Matching a target elastic constant C11 within crystals that contain indium

Which of 16 crystals that contain indium reaches an elastic constant C11 of 174 GPa? A deviation of up to 8 GPa is accepted. The candidates are calculated one after the other, using MACE-MPA-0 in MACE.

For each candidate, the formation energy was calculated earlier. The table below collects these values.

| candidate | structure | formation energy (eV/atom) |
|---|---|---|
| InCuSi2O6 | R3 | −2.0666 |
| Al3In2As3P2 | R3m | −0.3791 |
| AlGa4InSb6 | P3m1 | −0.1503 |
| TbInAs | P-6m2 | −0.4808 |
| Sc2TiInO6 | R3 | −3.0130 |
| YSc3Ga3In2P9 | P31m | −0.5846 |
| In2CdGeBi4 | I-42m | 0.0965 |
| ScInO2 | P6_3/mmc | −2.5932 |
| In3B2As3P2 | R3m | 0.1373 |
| InAsO3 | R3m | −1.5317 |
| NaInO | P4/mmm | −1.0458 |
| YAlIn2N4 | I-4 | −0.6605 |
| InN | wurtzite | 0.0292 |
| In6As5N | P3m1 | −0.0909 |
| LaYIn2O6 | P3m1 | −2.5517 |
| InCuAg2 | P3m1 | 0.1120 |

Earlier results for crystals that contain indium show a trend. Those with a higher formation energy mostly have a lower elastic constant C11. This guides the choice of candidates. In3B2As3P2 is calculated first. It gives 105 GPa. The value lies below the target. So the next candidate should have a lower formation energy. YAlIn2N4 is chosen, at −0.6605 eV/atom. Its result is 170 GPa. Its value meets the target of 174 GPa within the tolerance. The search stops with this crystal.